We want the in-plane stress of Mg3Zn5SeS7 (P3m1) to come to -1.17 GPa, within 0.20 GPa, by changing the biaxial strain in the (11-20) plane. Calculations with PBEsol in VASP 6.6.1 show when it does. Only the settings -2, -1, +1 and +2 % are available for runs.

We start at -2 % and get -2.13 GPa. Because more stretching needs more tensile stress, a value that is too low points to +1 %. That run gives 1.13 GPa. Draw a straight line through the last two results: it hits the target near -1.1 %. The nearest setting we can use is -1 %, and it gives -1.09 GPa. This is within the tolerance, so the search stops here.